**Volume per atom of NaAuF4 (I4/mcm) as a function of biaxial strain in the (110) plane**

This section determines the biaxial strain in the (110) plane at which NaAuF4 (I4/mcm) has a volume per atom of 15.03 Å³, within 0.03 Å³, using PET-OMat-S in UPET 0.3.1. Runs are restricted to -1, 0, +1 and +2 %, and no intermediate settings can be computed.

A first run at 0 % results in 14.80 Å³. It is known that stretching a crystal usually gives it more volume. As the current value is too low, the next setting is +1 %, and it gives 15.02 Å³. That is close enough to 15.03 Å³, so the search stops after two runs.